Using PBE in FLEUR MaX-R8.1, I searched for the pressure at which MgF2 (Pa-3) has a band gap of 7.63 eV, with a tolerance of 0.05 eV. The geometries come from an earlier relaxation with PBEsol. Only a fixed set of settings was available for the calculations, namely 0, 5, 10 and 20 GPa, so the answer has to be one of these.

At 0 GPa, the first calculation gives 7.05 eV. The first run used the setting at one end of the available range, and the value it gave was too low. This meant that only the settings on one side of it were left to try, so the next run used 10 GPa, which gave 7.64 eV. The result is within the tolerance of the target, so the search finished after two runs. If the runs are interpolated, a value of exactly 7.63 eV would occur at roughly 9.83 GPa.